This section describes a search among 8 crystals of three elements for an effective electron mass of 0.981 mₑ, with a tolerance of 0.030 mₑ. Calculations are performed with WC in SIESTA 5.4.2, one candidate at a time. These calculations were performed on structures that had already been relaxed at the HSE06 level.

For each candidate, the band gap obtained in earlier calculations is shown below.

| candidate | structure | band gap (eV) |
|---|---|---|
| LiTaO3 | R3c | 3.73 |
| ZnSnO3 | R3c | 1.36 |
| VTlF8 | Amm2 | 1.61 |
| NaTaO3 | R3c | 2.72 |
| GaAgO2 | R-3m | 0.63 |
| Ba3Lu2O6 | I4/mmm | 2.40 |
| BaTiO3 | Amm2 | 2.32 |
| CdSiP2 | I-42d | 1.28 |

For crystals of three elements, it is known from earlier results that a larger band gap is mostly accompanied by a larger effective electron mass. This trend is used to select the next candidate.

The search starts with ZnSnO3, which gives 0.187 mₑ. The last result falls short of the target. A candidate with a larger band gap is therefore calculated: LiTaO3 (3.73 eV), which yields 0.974 mₑ. This is within the tolerance around the target of 0.981 mₑ, so this crystal is the one sought. The search is ended after two runs.